Finding the biaxial strain in the (100) plane that gives Al3In2P5 (Imm2) a chosen density

This search uses PBEsol in Quantum ESPRESSO 7.5 to find the biaxial strain in the (100) plane at which Al3In2P5 (Imm2) reaches a density of 3.38 g/cm³ within 0.01 g/cm³. Keep in mind that the search is limited to the settings -2, -1, 0, +1 and +2 %, because runs can only be carried out at these.

At -1 %, the starting point, the calculation yields 3.52 g/cm³.

The result so far is too high. Since stretching a crystal usually lowers its density, the next setting should lie on the side that corrects this, so we ran +1 %, which gave 3.43 g/cm³.

From a linear estimate based on the last two runs, about +2.1 % should reach the target. The closest setting available is +2 %, giving 3.38 g/cm³.

This meets the target within the tolerance, and the search stops here. All together, three runs were made.